# Screening crystals of space group R3m for a specified effective electron mass

Which of 11 crystals of space group R3m has an effective electron mass of 0.295 mₑ, within 0.030 mₑ? To find out, the effective electron mass was calculated for one candidate after another with PBEsol in FLEUR MaX-R8.1. All structures had first been relaxed with PBE, and these relaxed structures were then used for the calculations. For each of the candidates, the band gap is known from previous calculations. These values are given below.

| candidate | band gap (eV) |
|---|---|
| CuSbSO | 0.600 |
| ScInN2 | 1.159 |
| Al2AsP | 1.295 |
| MgPbSeS | 0.741 |
| Al2SbAs | 0.312 |
| KNbO3 | 2.410 |
| AlInCdO4 | 0.855 |
| ZnCdTe2 | 0.530 |
| PbTiO3 | 2.378 |
| LiCuIBr | 1.088 |
| Mg2Zn3O5 | 1.240 |

Previous results indicate that, for crystals of space group R3m, those with a larger band gap tend to have a larger effective electron mass as well. I used this to select the candidates.

1. For the first candidate, KNbO3, the effective electron mass is 0.893 mₑ.
2. Since the result is too high, I moved to Al2AsP, whose band gap is smaller at 1.295 eV, and this gives 0.317 mₑ.

This lies close enough to the target of 0.295 mₑ, so the search ended with this crystal after two runs.